This search runs through 12 crystals of three elements, one PET-OMat-S+D3(BJ) calculation in UPET at a time, until a maximum zone-centre phonon frequency without LO shift of 357.87 cm⁻¹, within 20.00 cm⁻¹, turns up. Each candidate's mean nearest-neighbour distance comes from earlier calculations and appears in the table below.

```
candidate,mean nearest-neighbour distance (Å)
GaIn2Sb3 (P3m1),2.745
Sb4Te3Se3 (C2/m),2.893
Sn3Se2S4 (P-1),2.605
MgGeN2 (R-3m),2.078
AsPS3 (P2_1/c),2.165
Ga2SiTe (P3m1),2.482
Sc3In2N5 (R-3m),2.268
TaVO4 (R-3m),2.080
LiGaC (half-Heusler),2.130
AlInAs2 (R3m),2.499
K3HI2 (P4/mmm),3.093
Zn2NCl (R3m),2.053
```

In earlier results for crystals of three elements, candidates whose mean nearest-neighbour distance is larger mostly have a maximum zone-centre phonon frequency without LO shift that is lower. This guides which one the search tries.

The first candidate is Sn3Se2S4, and its maximum zone-centre phonon frequency without LO shift comes out at 317.09 cm⁻¹.

Since the value lies below the target, we choose AlInAs2 for its smaller mean nearest-neighbour distance, 2.499 Å. Its result is 347.78 cm⁻¹.

The result meets the target of 357.87 cm⁻¹, so this crystal is the answer.